It was to be determined which of 10 crystals with the fluorite structure has a Fermi velocity of 12.524 ×10⁵ m/s within 0.200 ×10⁵ m/s. Candidates were calculated one after the other using FLEUR at the PBEsol level. The calculations were based on structures relaxed in advance with PBE. The following table lists the candidates together with their known mean atomic mass.

```
candidate  mean atomic mass (u)
CoMo2                        84
CrH2                         18
AuBi2                       205
IrMo2                       128
TiH2                         17
LuH2                         59
ZrH2                         31
TaAl2                        78
ZrSe2                        83
NiSi2                        38
```

For crystals with the fluorite structure, it was found earlier that the Fermi velocity is mostly higher where the mean atomic mass is higher. This trend is used in selecting candidates. The search was started with TiH2. Its Fermi velocity was found to be 1.907 ×10⁵ m/s. Since the last result was too low, a candidate with a higher mean atomic mass was taken. For AuBi2 (205 u), 12.530 ×10⁵ m/s was obtained. The target of 12.524 ×10⁵ m/s is thus met within the tolerance, and the search is concluded after two runs.